Our target is a Debye temperature of 662.47 K, with a tolerance of 20.00 K, somewhere among 11 crystals of space group P2. We calculate the candidates one by one with PET-MAD-S 1.6 in UPET 0.3.1.

We already have the mean atomic mass for all candidates, as listed here.

| candidate | mean atomic mass (u) |
|---|---|
| Zr2Hf2CN2 | 83 |
| TiTaMoSi6 | 55 |
| ZrTiMoSi6 | 45 |
| TaSi2Ge2PbC2 | 77 |
| ZrTaSi2Ge2 | 79 |
| Si10GeSn5 | 59 |
| Ta2SiGe2PbC2 | 96 |
| TiVMoSi6 | 40 |
| HfTiMoSi6 | 55 |
| AuPdSn6Bi2 | 143 |
| ZrTiTa4Si12 | 67 |

In earlier results for crystals of space group P2, the Debye temperature has mostly been lower where the mean atomic mass is higher, so the mean atomic mass serves as a guide for picking candidates.

First up is Zr2Hf2CN2, with a result of 510.21 K.

The result is below the target. We move to a crystal with a lower mean atomic mass, Si10GeSn5 at 59 u, and obtain 352.00 K.

With Si10GeSn5, the value moved away from the target instead of toward it. The mean atomic mass alone does not decide the outcome, and we continue. Since the value is too low, we pick TiVMoSi6, whose mean atomic mass is lower at 40 u. The calculation gives 748.84 K.

The linear estimate from the last two results is a mean atomic mass of about 44 u. We take ZrTiMoSi6, the nearest candidate left with 45 u, and obtain 656.37 K.

This crystal therefore meets the target of 662.47 K, and the search is complete after four runs.